It was to be determined at which share of Se replaced by S the lattice parameter c of Sb2TeSe2 (R3m) comes to 9.78 Å within 0.01 Å. Calculations were performed with VASP at the PBE+D3(BJ) level. Runs are available at 0, 25, 50, 75 and 100 % only.

The search was started at 75 %. The result was 9.65 Å. With the value below the target and only one run available, a second point was required. At 25 %, 9.78 Å was obtained. The target of 9.78 Å is thus met within the tolerance, and the search is ended after two runs.